**Picking a crystal by Young's modulus from crystals of space group R3m**

I go through 11 crystals of space group R3m one by one, calculating the Young's modulus with MACE-MPA-0 in MACE 0.3.16, until one is within 2.0 GPa of 61.6 GPa. For each candidate the mean nearest-neighbour distance is already known from earlier calculations, as follows.

```
candidate    mean nearest-neighbour distance (Å)
LaInTeO                                     2.67
Ca2MgZn2O5                                  2.05
Ga2In2Sb3N                                  2.48
CrAgSeS                                     2.47
Ga2In2Sb3As                                 2.68
Ga2In2Sb3P                                  2.66
Zn4CuO5                                     1.99
Li4ZnAg2Sn                                  2.75
Ga5AsP4                                     2.39
NbVPC                                       2.21
Ga4InSbP4                                   2.43
```

Earlier results for crystals of space group R3m show that those with a larger mean nearest-neighbour distance mostly have a lower Young's modulus. I use this to choose the next candidate.

I begin with LaInTeO and get 51.6 GPa. That is below the target. I move to a smaller mean nearest-neighbour distance and take Ga2In2Sb3N (2.48 Å), which gives 49.5 GPa. Against the rule of thumb, Ga2In2Sb3N takes me further from the target. The mean nearest-neighbour distance alone does not decide it, and I go on. Since the value is too low, I pick Ga5AsP4, whose mean nearest-neighbour distance is smaller at 2.39 Å. Result: 105.6 GPa. A straight line through the last two results puts the target at a mean nearest-neighbour distance of about 2.46 Å. Of the candidates left, CrAgSeS is nearest (2.47 Å), and it gives 60.6 GPa. It matches 61.6 GPa within the tolerance, so this is the crystal I wanted.